Which of the crystals of space group Fm-3m has the wanted density of states near the Fermi level

There are 10 crystals of space group Fm-3m to choose from. The target is a density of states near the Fermi level of 0.223 states/eV per atom, with a tolerance of 0.030 states/eV per atom. The candidates are calculated one after another with HSE06 in the unnamed plane-wave code. The table below lists the mean nearest-neighbour distance of each candidate. These values come from earlier calculations.

```
candidate  mean nearest-neighbour distance (Å)
KBaV2O6                                   2.08
KBaTi2O6                                  2.14
Mg2Sc6C                                   2.47
Cu7Rh                                     2.59
V3W                                       2.61
TiMo3                                     2.71
Pt7Sn                                     2.81
Nb3Ru                                     2.77
Ba2ZrTaO6                                 2.21
Ni6Cu2C                                   2.00
```

We use a trend to guide the search. For crystals of space group Fm-3m, earlier results link a larger mean nearest-neighbour distance to a higher density of states near the Fermi level in most cases. The search begins with Pt7Sn. Its density of states near the Fermi level is 0.878 states/eV per atom. This result is too high. So the next candidate should have a smaller mean nearest-neighbour distance. I chose KBaTi2O6, with a mean nearest-neighbour distance of 2.14 Å. It gives 0.226 states/eV per atom. The target of 0.223 states/eV per atom is met within the tolerance. The search over crystals took two runs.